Search among crystals of space group Fd-3m for a given density

Among 13 crystals of space group Fd-3m, one with a density of 1.954 g/cm³, within 0.200 g/cm³, is sought. Each candidate gets its own PBE calculation in SIESTA. The table gives the mean atomic mass of each candidate, known in advance.

```
candidate  mean atomic mass (u)
SiO2                         20
Pt3S4                       102
BaSrF4                       50
LiZn                         36
LiAl                         17
GeO2                         35
Ge3N4                        39
MgCd                         68
SnO2                         50
Lu2Zr2O7                     59
RbOs2S6                      73
Lu2Ti2O7                     51
Lu2Ge2O7                     55
```

In crystals of space group Fd-3m, mean atomic mass is a useful guide, since earlier results mostly pair a higher mean atomic mass with a higher density.

SnO2 is calculated first and gives 2.737 g/cm³. The value lies above the target. A lower mean atomic mass is called for, and Ge3N4, at 39 u, gives 6.190 g/cm³. Against the rule of thumb, Ge3N4 moved the result away from the target. So the mean atomic mass is not the only factor. Searching on. Since the value is too high, LiAl is tried next for its lower mean atomic mass of 17 u. It gives 1.745 g/cm³. Following a straight line through the last two results, a mean atomic mass of about 18 u should fit. SiO2, with 20 u, is the nearest remaining and gives 1.876 g/cm³. This is the crystal sought, and the search ends.